Worked example: choosing among crystals that contain tellurium by maximum zone-centre phonon frequency without LO shift

We want to find, among 11 crystals that contain tellurium, a crystal with a maximum zone-centre phonon frequency without LO shift of 242 cm⁻¹, allowing 10 cm⁻¹ either way. The maximum zone-centre phonon frequency without LO shift is calculated one candidate after another with PET-OMat-S in UPET. Each candidate is listed below together with its mean atomic mass, which is known beforehand.

```json
[
  {"candidate": "Pr3BePTe4", "structure": "P-43m", "mean atomic mass (u)": 108.12},
  {"candidate": "CdPbTeSe", "structure": "R3m", "mean atomic mass (u)": 131.55},
  {"candidate": "InCuTe2", "structure": "P-4m2", "mean atomic mass (u)": 108.39},
  {"candidate": "Sr2PdTeO6", "structure": "I4/m", "mean atomic mass (u)": 50.53},
  {"candidate": "ScTaGe2Te2", "structure": "P4mm", "mean atomic mass (u)": 104.39},
  {"candidate": "Mg3HgTe3S", "structure": "Pmm2", "mean atomic mass (u)": 86.05},
  {"candidate": "Hg4TeSeS2", "structure": "P-4m2", "mean atomic mass (u)": 134.13},
  {"candidate": "Mg8Te3SeS4", "structure": "P3m1", "mean atomic mass (u)": 49.03},
  {"candidate": "Mg5HgTe5S", "structure": "Cm", "mean atomic mass (u)": 82.68},
  {"candidate": "Fe3Te4", "structure": "C2/m", "mean atomic mass (u)": 96.85},
  {"candidate": "Zn5TeSeS3", "structure": "R3m", "mean atomic mass (u)": 62.97}
]
```

For crystals that contain tellurium, earlier results indicate that mean atomic mass and maximum zone-centre phonon frequency without LO shift mostly run against each other. A higher mean atomic mass tends to mean a smaller value of maximum zone-centre phonon frequency without LO shift, and we let this steer the search. The first candidate is InCuTe2, and its maximum zone-centre phonon frequency without LO shift comes out as 169 cm⁻¹. Since the result is too low, we choose Mg3HgTe3S, whose mean atomic mass of 86.05 u is lower. The calculation gives 328 cm⁻¹. The straight line through the two latest results meets the target at a mean atomic mass of about 98.13 u. Among the remaining crystals Fe3Te4, with 96.85 u, is closest, and its result is 250 cm⁻¹. This crystal is therefore the one we were looking for.